This search looked for the thickness of a film with (11-20) faces that brought the density of states near the Fermi level of ZrTaCN (P3m1) to 0.434 states/eV per atom, within 0.010 states/eV per atom, using PBE calculations in SIESTA. The settings open to the runs were limited to 4.7, 6.3, 7.9 and 9.4 Å.

A first run was made at 7.9 Å, giving 0.462 states/eV per atom. The result lay above the target, and a second point was needed to find the direction. At 4.7 Å the value was 0.703 states/eV per atom. The direction proved wrong, and the search went to 9.4 Å on the other side, where the value was 0.430 states/eV per atom. Since this lay within the tolerance, the search was complete.